A hunt through crystals that contain oxygen for a target refractive index

Out of 13 crystals that contain oxygen, which one comes to a refractive index of 2.00, within 0.03? We check the candidates one after another with PBE in VASP.

Previous calculations provide a starting point: the minimum direct gap of each candidate, shown here.

| candidate | structure | minimum direct gap (eV) |
|---|---|---|
| ScAlCu2O4 | P-3m1 | 2.274 |
| MgO | Pm-3n | 2.903 |
| TaSbO5 | Pm | 1.726 |
| Mg2TiSiO6 | R3 | 3.416 |
| HfTiO4 | P-42_1m | 2.409 |
| ZrSnPb2O6 | P4mm | 2.517 |
| NbAlO4 | P-4m2 | 2.190 |
| LiTaO3 | cubic perovskite | 3.104 |
| Ba2ZrPbO6 | Fm-3m | 1.984 |
| LaTiAsO6 | P312 | 2.634 |
| Sc2GaInO6 | P-3m1 | 1.989 |
| NaBe2BO3F2 | R32 | 5.645 |
| Li2HfMoO6 | R3 | 2.570 |

Past results for crystals that contain oxygen point the way, since a larger minimum direct gap in these crystals has mostly come with a lower refractive index.

The search begins with LiTaO3, giving 2.29.

The result is above the target, so we turn to a crystal with a larger minimum direct gap, namely Mg2TiSiO6 (3.416 eV), which gives 2.01.

With this result, the search is over: this is the crystal we wanted, found after two runs.